We have 13 crystals that contain tantalum and want the one with a density of 7.63 g/cm³, allowing 0.30 g/cm³. The density is calculated with WC in Quantum ESPRESSO 7.5 for one candidate at a time.

We already know the mean atomic mass of all candidates. They are listed below.

```
candidate	structure	mean atomic mass (u)
TaSi2	P6_422	79.0
BaTaO3	cubic perovskite	73.3
Zr2Ta2CN	P3m1	95.1
TaPd3	Cu3Au type	125.1
K2TaNbO6	Fm-3m	44.8
Ta2Nb2CN	P3m1	95.6
TaC	P6_3/mmc	96.5
Ti2Ta2CN	P3m1	80.6
Ti2TaSi6	C222	49.5
Ta3SiGe4	P-43m	107.7
TaVC2	P4/mmm	64.0
Ba2TiTaO6	Fm-3m	59.9
Na2TaNbO6	R-3	41.6
```

Earlier results for crystals that contain tantalum show that those with a higher mean atomic mass mostly have a higher density. We use this to guide the choice. First we calculate TaC and obtain 12.36 g/cm³. Too high. Next is Ti2TaSi6, whose mean atomic mass is lower, at 49.5 u. Its result is 5.84 g/cm³. A straight line through the last two results puts the target at a mean atomic mass of about 62.4 u. Of the remaining candidates, TaVC2 (64.0 u) comes nearest, and it gives 10.56 g/cm³. The last two results, joined by a straight line, point to a mean atomic mass of about 55.0 u. Among those left, Ba2TiTaO6 is closest at 59.9 u. It gives 7.56 g/cm³. This is within the tolerance, so this crystal is the one we were looking for.